# Mg2Zn3O5 (I-4m2): the pressure that gives a wanted minimum direct gap

At which pressure does the minimum direct gap of Mg2Zn3O5 (I-4m2) reach 1.59 eV, within 0.01 eV? Calculations with LDA in CP2K answer this. The calculations are limited to 0, 3, 6 and 12 GPa.

Starting at 0 GPa, we obtain 1.48 eV.
Since the first run was already at an end of the range and came out too low, all remaining settings lie on one side. 6 GPa is next and gives 1.59 eV.
The result is within tolerance, which ends the search after two runs.